Here is the search for an ionisation energy of 4.878 eV, within 0.080 eV, among 11 films with (100) faces. The ionisation energy was calculated for one candidate at a time, with PBEsol in GPAW. Earlier calculations already give us the band gap for every candidate, listed here:

| candidate | crystal structure | film | band gap (eV) |
|---|---|---|---|
| Ge(100) | P4_32_12 | 14.8 Å, H-capped | 0.9 |
| AlGa2SbAs2(100) | Pmn2_1 | 4.1 Å | 1.5 |
| Ag2GeS3(100) | Cmc2_1 | 11.7 Å | 1.1 |
| Sr2Ca2SiGe(100) | Pmn2_1 | 9.8 Å | 0.2 |
| PbBr2(100) | rutile | 10.6 Å | 2.4 |
| LiAgSe(100) | P2_1 | 8.2 Å | 1.6 |
| ZrTiO4(100) | C2/m | 12.1 Å | 3.1 |
| AlCuO2(100) | Pna2_1 | 7.8 Å | 1.3 |
| AlIn4As3P2(100) | C2 | 18.7 Å | 0.9 |
| ZnCd2S3(100) | C2 | 6.0 Å | 1.9 |
| AlGa2As2P(100) | I-4m2 | 5.9 Å | 0.2 |

Earlier results for films with (100) faces show that those with a larger band gap mostly have a higher ionisation energy, and I used that to guide the choice.

I started with PbBr2(100), which came out at 6.503 eV.

Too high, so I moved to a crystal with a smaller band gap, namely Ag2GeS3(100) (1.1 eV), which gave 5.600 eV.

Being above the target, this pointed towards a smaller band gap, so I took Sr2Ca2SiGe(100) next, with a band gap of 0.2 eV, and got 2.903 eV.

With the result too low, I turned to Ge(100), which has a larger band gap (0.9 eV), and obtained 4.866 eV.

This crystal fits the target, so no further candidates needed checking.